For ScCl3 (ReO3 type), the pressure was sought at which the calculated shortest interatomic distance equals 2.412 Å within 0.008 Å. All runs used r2SCAN in the unnamed plane-wave code. Only the settings -2, -1, 0, 0.3, 0.7, 1.5, 3, 5, 7.5 and 10 GPa were accessible in the calculations.

The search begins at 0 GPa, where the result is 2.482 Å. The value obtained so far is too high. Since pressure usually brings the atoms closer together, the next run uses 1.5 GPa, which gives 2.457 Å.

From a straight line through the two most recent results, the target should be met at roughly 4.20 GPa. At 5 GPa, the nearest available setting, the result is 2.409 Å. That is close enough to 2.412 Å, and the search concludes after three runs.